To find which of 12 crystals of space group I-42d has a lattice parameter a of 6.485 Å within 0.090 Å, calculations with r2SCAN-L in VASP were carried out candidate by candidate.

The mean atomic mass of each candidate is already known and is listed below.

| candidate | mean atomic mass (u) |
|---|---|
| MgHgTe2 | 120.02 |
| ZnBeS2 | 34.63 |
| GePbP2 | 85.44 |
| AlCuTe2 | 86.43 |
| GeSnP2 | 63.32 |
| ZnBeO2 | 26.60 |
| CuPN2 | 30.63 |
| ZnGeAs2 | 71.96 |
| MgHgS2 | 72.25 |
| MgGeP2 | 39.72 |
| MgGeAs2 | 61.69 |
| CdGeP2 | 61.75 |

Earlier results for crystals of space group I-42d show that those with a higher mean atomic mass mostly have a larger lattice parameter a. This relation was used to guide the choice of candidates.

1. The search was begun with ZnGeAs2, for which 5.696 Å was obtained.
2. This result is too low, so a candidate with a higher mean atomic mass was taken next: AlCuTe2, with a mean atomic mass of 86.43 u. It gave 6.052 Å.
3. As the value fell short of the target, MgHgTe2, whose mean atomic mass is higher at 120.02 u, was calculated next and gave 6.512 Å.

With this, the sought crystal was found after three runs in total.